Which of 9 sheets that contain germanium has an electron affinity of 3.182 eV, within 0.050 eV? The electron affinity is computed one candidate at a time with r2SCAN in VASP 6.6.1. The structures were relaxed with rev-vdW-DF2 beforehand. Each candidate's band gap, from earlier calculations:

```
candidate	form	band gap (eV)
GeSe	3 layers	1.11
Ge2SeS	single layer	1.61
GeSb2Te4	2 layers	0.40
GeBi2Te4	2 layers	0.85
Sc2Ge2S5	2 layers	1.15
GeSnS3	single layer	2.12
GeS	4 layers	1.49
Sc2Ge2Se5	2 layers	1.06
CrGeTe3	2 layers	0.62
```

Among sheets that contain germanium, those with a larger band gap have mostly had a smaller electron affinity in earlier results. That guides which candidate to try.

Starting with GeS: 3.579 eV. Too high. A larger band gap should help, so Ge2SeS (1.61 eV) comes next and yields 3.190 eV. That is the one, so no further candidates need to be checked.